**A target mean nearest-neighbour distance among crystals of space group I4/mmm**

The search covers 10 crystals of space group I4/mmm and seeks a mean nearest-neighbour distance of 2.566 Å, within 0.040 Å. The mean nearest-neighbour distance of each candidate is calculated separately with SevenNet-0 in SevenNet.

Each candidate's mean atomic mass is known in advance and appears in the following table.

```
candidate  mean atomic mass (u)
LaNi2Si2                  62.49
Zn2SnO3                   49.58
CeCu2Si2                  64.68
AlCo2Ni                   50.89
In2Cu                     97.73
Mg5Zn2O7                  26.02
Cu2Rh                     76.67
In2Ag                    112.50
In2Au                    142.20
Zn2Ge2Pb                  96.64
```

Within crystals of space group I4/mmm, earlier results link a higher mean atomic mass to a larger mean nearest-neighbour distance in most cases. The candidates are chosen accordingly.

The first candidate is LaNi2Si2, with a mean nearest-neighbour distance of 2.513 Å. To raise the value, the next candidate is CeCu2Si2, with a higher mean atomic mass of 64.68 u. Its result is 2.535 Å. This crystal fulfils the condition, which concludes the search.